At what biaxial strain in the (111) plane does the mean nearest-neighbour distance of Si3N4 (I-43d) reach 1.7197 Å, to within 0.0020 Å? We answer this with calculations using PET-OMAD-S in UPET. The choice is restricted to -2.4, -1.2, 0, +1.2 and +2.4 %, since these are the only settings at which a run can be made.

Starting at 0 %, we find 1.7480 Å. So far the value is too high. Physics gives a clear hint here: stretching a crystal usually moves its atoms apart. Following that hint, we move to −1.2 % and obtain 1.7340 Å.

By a straight-line estimate from the two latest runs, we need about −2.4 %. The closest setting is −2.4 %, which gives 1.7210 Å. The search is finished, since this value is close enough to 1.7197 Å. It took three runs.